This search targets a density of 7.54 g/cm³ (within 0.01 g/cm³) for Mn3Ni3SbP2 (P-6), varying the biaxial strain in the (0001) plane. All runs use PBE in the unnamed code. Runs can be performed at -1.2, 0, +1.2 and +2.4 %, but not at any intermediate setting.

Our first run is at -1.2 % and gives 7.67 g/cm³. So far the value is too high. We know that stretching a crystal usually lowers its density, so the search continues with 0 % and obtains 7.60 g/cm³. By a linear estimate the target lies near +1.0 %. The nearest setting we can use is +1.2 %, which gives 7.54 g/cm³. The result falls within the tolerance, and no further runs are needed.